## Setting the mean nearest-neighbour distance of Al2PN (R3m) by means of thickness of a film with (11-20) faces

Runs with PBEsol in VASP 6.6.1 are used to find the thickness of a film with (11-20) faces at which Al2PN (R3m) reaches a mean nearest-neighbour distance of 1.9830 Å. A deviation of up to 0.0030 Å is accepted. Calculations are available only at 3.4, 5.2, 6.9 and 8.6 Å.

Run 1 is at 6.9 Å and gives 1.9717 Å.

This value is too low. One run does not show which way to go. A second run is therefore made at 5.2 Å. It gives 1.9698 Å.

The direction was wrong. The next setting is 8.6 Å, on the opposite side. It yields 1.9837 Å.

This value is close enough to the target. The search is complete.